Search over biaxial strain in the (001) plane for a prescribed band gap of WMoO6 (P2_1/m)

Using SIESTA with LDA, we determined which biaxial strain in the (001) plane brings the band gap of WMoO6 (P2_1/m) to 0.873 eV, allowing a deviation of 0.020 eV. Prior to these calculations, the geometries were optimised with rev-vdW-DF2. Runs are available at 0, +0.75, +1.5 and +2.25 % and at no other settings.

Starting at +2.25 %, we obtain 1.349 eV. Since the first run was made at an extreme setting and the value obtained was too high, the remaining settings all lie on one side. Of these, +0.75 % is the next, and it gives 1.048 eV. A linear estimate based on the last two points places the target near -0.12 %. We therefore ran at 0 %, the closest setting available, and obtained 0.885 eV. This lies within the tolerance, and the search ends here.